A target ionisation energy among films with (001) faces

Using SIESTA with WC, ionisation energy is calculated candidate by candidate to find which of 9 films with (001) faces reaches 4.7 eV within 0.1 eV. All structures had previously been relaxed at the PBE level.

As a starting point, the table below gives the band gap of each candidate from earlier calculations.

<table>
<tr><th>candidate</th><th>crystal structure</th><th>film</th><th>band gap (eV)</th></tr>
<tr><td>CrO2(001)</td><td>P4_2/mnm</td><td>5.8 Å</td><td>0.6</td></tr>
<tr><td>In2WO6(001)</td><td>P4_2/mnm</td><td>14.5 Å</td><td>1.1</td></tr>
<tr><td>Mg2ZnO3(001)</td><td>Immm</td><td>9.1 Å</td><td>1.5</td></tr>
<tr><td>YN(001)</td><td>rock salt</td><td>4.9 Å</td><td>0.5</td></tr>
<tr><td>TiO2(001)</td><td>Pnma</td><td>9.1 Å</td><td>2.4</td></tr>
<tr><td>SrCuO2(001)</td><td>Cmcm</td><td>8.0 Å</td><td>0.5</td></tr>
<tr><td>ZnSnO3(001)</td><td>C2/m</td><td>7.6 Å</td><td>1.6</td></tr>
<tr><td>Na4SnS4(001)</td><td>P-42_1c</td><td>7.0 Å</td><td>2.1</td></tr>
<tr><td>K2Au2GeSe4(001)</td><td>Fddd</td><td>11.8 Å</td><td>1.5</td></tr>
</table>

For films with (001) faces, earlier results show that a larger band gap mostly goes with a higher ionisation energy. This trend guides the choice of the next candidate.

The calculation for TiO2(001) comes first and returns 6.3 eV. Next is ZnSnO3(001), whose band gap of 1.6 eV is smaller. Its result is 7.6 eV. For ZnSnO3(001), the value departs from the target despite the guidance from band gap. Other factors evidently matter, and the search goes on. A smaller band gap is needed, and YN(001) (0.5 eV) is calculated next, returning 2.7 eV. From a straight line through the two latest points, the target lies near a band gap of 0.9 eV. We calculate In2WO6(001), at 1.1 eV, and obtain 4.6 eV. Since this agrees with the target of 4.7 eV, the search ends with this crystal.